Wanted is the biaxial strain in the (001) plane at which the volume per atom of VCrS4 (P2/m) comes to 15.30 Å³, give or take 0.04 Å³. The answer comes from calculations with PBE+D3(BJ) in VASP 6.6.1. Runs are possible only at -4.5, -3, -1.5 and 0 %.

The search starts at 0 %. The result is 16.07 Å³. So far the value is too high. It is known that stretching a crystal usually gives it more volume. This points to −1.5 % as the next setting. The result is 15.80 Å³. The linear estimate from the last two runs is about −4.3 %. The next run uses the nearest available setting, −4.5 %, and gives 15.29 Å³. This lies within the tolerance. The search ends after three runs.